**Search for a target volume per atom in a set of crystals of space group I-4m2**

The aim is to find, among 12 crystals of space group I-4m2, a crystal whose volume per atom is 24.319 Å³ to within 0.800 Å³. Candidates are calculated one after another using r2SCAN in the unnamed code. The candidates and their mean atomic mass, which is already known, are given below.

| candidate | mean atomic mass (u) |
|---|---|
| GaCu4AsO8 | 37.6 |
| RuMoN | 70.3 |
| ZrHf2TiN4 | 69.0 |
| Cu2AgPt | 107.5 |
| Zr2TiMoN4 | 47.8 |
| Cd2PbSe2S | 103.7 |
| ZrHfSi2O8 | 37.8 |
| Mg2CdHg2Te5 | 120.0 |
| Ga2AgAsSe2 | 80.0 |
| In2GeTe2S2 | 88.8 |
| SiGeSn2O8 | 38.8 |
| Ga2InSn3 | 101.7 |

Among crystals of space group I-4m2, a higher mean atomic mass has in earlier results mostly gone together with a larger volume per atom. The search makes use of this tendency.

The first result, for SiGeSn2O8, is 10.992 Å³. Being too low, the last result points to a higher mean atomic mass. In2GeTe2S2, with 88.8 u, is calculated next and gives 26.623 Å³. A straight line through the last two results puts the target at a mean atomic mass of about 81.4 u. Of the remaining candidates, Ga2AgAsSe2 comes closest (80.0 u), and it gives 24.224 Å³. With this result inside the tolerance, the crystal is identified and the search stops.